The task is to find, among 14 crystals that contain hafnium, one with a density of 10.1 g/cm³ (within 0.2 g/cm³). Candidates are calculated one by one using PBE+U in the unnamed code. The mean atomic mass of every candidate is already known and listed below.

| candidate | mean atomic mass (u) |
|---|---|
| HfGeO4 (F-43m) | 52.5 |
| SrCaHf2O6 (Cmmm) | 58.1 |
| ZrHfO4 (P-4m2) | 55.6 |
| Zr2HfSiO8 (Cmm2) | 43.1 |
| Sr2ZrHfO6 (P4/mmm) | 54.1 |
| HfGeO4 (P-4m2) | 52.5 |
| Ba2HfPbO6 (P4/mmm) | 75.6 |
| HfO2 (P4_2/nmc) | 70.2 |
| HfTiO4 (I4_1/a) | 48.4 |
| HfGeO4 (Cmmm) | 52.5 |
| HfSnO4 (P-42_1m) | 60.2 |
| Hf3TiO8 (I-42m) | 59.3 |
| HfGeO4 (P-42_1m) | 52.5 |
| HfPbO3 (cubic perovskite) | 86.7 |

Among crystals that contain hafnium, a higher mean atomic mass has mostly gone with a higher density in earlier results. That guides the choice here. For HfSnO4, the first candidate, the calculation gives 7.8 g/cm³. That is below the target. A crystal with a higher mean atomic mass should help, so Ba2HfPbO6 (75.6 u) is next, giving 8.1 g/cm³. The last result sits below the target. Next comes HfPbO3, with its higher mean atomic mass of 86.7 u, and it gives 10.0 g/cm³. This crystal meets the target, and we stop.